The search covers 13 crystals that contain molybdenum and stops at one whose shear modulus is 54.5 GPa, within 2.0 GPa. Calculations use SevenNet-0 in SevenNet, one candidate per run. Earlier calculations give the mean nearest-neighbour distance of each candidate, listed below.

| candidate | mean nearest-neighbour distance (Å) |
|---|---|
| Nb2Mn3Mo (R-3m) | 2.6213 |
| NbMoN2 (P-6m2) | 2.2278 |
| TiCo2MoSi2 (Pmn2_1) | 2.3790 |
| WMoSiC (P31m) | 2.2904 |
| Hf3MoN4 (P-6m2) | 2.2293 |
| Hf2Ti2MoN5 (R3m) | 2.1751 |
| WMoSi3Ge (Amm2) | 2.6237 |
| ZrTiMoN3 (I4mm) | 2.1293 |
| TiMoC (P3m1) | 2.1042 |
| TiMoN2 (R-3m) | 2.0947 |
| VMo7N8 (P3m1) | 2.1094 |
| CrNi2Mo (P4/mmm) | 2.5311 |
| AlPtMo6 (P-4m2) | 2.5658 |

Among crystals that contain molybdenum, a larger mean nearest-neighbour distance mostly goes with a lower shear modulus, according to earlier results. This guides the choice of candidates.

1. The search starts with VMo7N8, which gives 128.5 GPa.
2. The result lies above the target. Next is WMoSi3Ge, whose mean nearest-neighbour distance of 2.6237 Å is larger, and the calculation gives 54.9 GPa.

This crystal is the one that was looked for, and the search ends after two runs.